Out of 11 crystals that contain lead, the aim was to find one with a formation energy of −0.46 eV/atom, allowing 0.10 eV/atom. Candidates were calculated one after another with LDA in VASP. The mean nearest-neighbour distance of each candidate was already known from earlier calculations and is listed below.

| candidate | structure | mean nearest-neighbour distance (Å) |
|---|---|---|
| Si2Ge4SnPb | Pm | 2.461 |
| SiGePb2O8 | Pm | 1.917 |
| BePbS2 | R3m | 2.270 |
| SnPbTeS | P4/mmm | 3.030 |
| SiGePb2O8 | C2/m | 1.865 |
| BaZrSnPbO6 | Pmm2 | 2.173 |
| SnPbP2 | P-6m2 | 2.698 |
| TaInPb2O6 | P4/mmm | 2.137 |
| Sr2NbPbO6 | Fm-3m | 2.196 |
| PbO2 | Pa-3 | 2.177 |
| HgPbS2 | R3m | 2.589 |

For crystals that contain lead, earlier results indicated that a larger mean nearest-neighbour distance mostly went with a higher formation energy. We used this to choose among the candidates.

Starting with Si2Ge4SnPb, we found a formation energy of 0.17 eV/atom. Since the last result was too high, a candidate with a smaller mean nearest-neighbour distance was taken. For Sr2NbPbO6 (2.196 Å), −2.60 eV/atom was obtained. A straight line through the last two results put the target at a mean nearest-neighbour distance of about 2.401 Å. Of the remaining candidates, BePbS2 came nearest, at 2.270 Å, and gave −0.62 eV/atom. The search was closed after three runs. Based on what had been computed and on the rule that steered the choice of candidates, a mean nearest-neighbour distance between 2.270 Å and 2.461 Å was expected for the wanted crystal. No untried candidate fell between those bounds. The result nearest to the goal was −0.62 eV/atom, obtained for BePbS2.